Among 13 films that contain nickel, we look for a maximum atomic spin moment of 3.029 μB, give or take 0.100 μB. The candidates are calculated one after another using PBE in FLEUR. Here is the density of states near the Fermi level of each candidate, as found in earlier calculations.

```
candidate       crystal structure                    film  DOS within 0.2 eV of the Fermi level (states/eV per atom)
CoNiPt2(110)                 Pmmm                   8.7 Å                                                        1.2
Mn2Fe3Ni5(110)                  –  9 Å, Mn at the surface                                                        0.9
FeNi2Pt(101)                    –  8 Å, Pt at the surface                                                        0.9
FeNi(110)                  P4/mmm                   5.3 Å                                                        1.0
Mn2NiAu(110)               P4/mmm                   6.3 Å                                                        0.6
NiPdPt2(100)                    –  9 Å, Ni at the surface                                                        1.8
Mn2Fe2Ni(001)                   –  7 Å, Mn at the surface                                                        0.9
Fe2NiCu(110)               P4/mmm                   7.1 Å                                                        0.8
FeNi2Ru(101)                    –  8 Å, Ru at the surface                                                        1.2
Al3Ni5W2(110)                   –  10 Å, W at the surface                                                        0.9
Ni2AgAu2(001)                   –  7 Å, Ni at the surface                                                        1.3
InNi3(111)             Cu3Au type                   8.6 Å                                                        1.1
Fe3Ni5Ru2(110)                  –  9 Å, Ru at the surface                                                        1.1
```

For films that contain nickel, earlier results suggest a simple guide: a higher density of states near the Fermi level usually comes with a smaller maximum atomic spin moment. The search begins with Mn2Fe3Ni5(110), which gives 3.822 μB. That is too high, so the next candidate should have a higher density of states near the Fermi level: Fe3Ni5Ru2(110), with 1.1 states/eV per atom. It gives 2.758 μB. The last two results, joined by a straight line, call for a density of states near the Fermi level of about 1.0 states/eV per atom. We take FeNi(110), the nearest remaining match at 1.0 states/eV per atom, and get 2.963 μB. With this result within the tolerance, we have found our crystal after three runs in total.